### Tuning the density of YSc2In2N5 (R3m) through the strain along [0001] under uniaxial stress

The aim here is to find the strain along [0001] under uniaxial stress at which YSc2In2N5 (R3m) has a density of 6.35 g/cm³, to within 0.01 g/cm³, using PBEsol in VASP. We can run calculations at 0, +0.75, +1.5 and +2.25 %, and at no other settings.

A first calculation at 0 % yields 6.43 g/cm³. So far the value is too high. Since stretching a crystal usually lowers its density, the next run moves to the side that this points to, with +1.5 %, and gives 6.38 g/cm³. A straight line through the last two runs reaches the target at about +2.40 %. The nearest available setting is +2.25 %, which gives 6.35 g/cm³. Since this lies within the tolerance, no further runs are needed.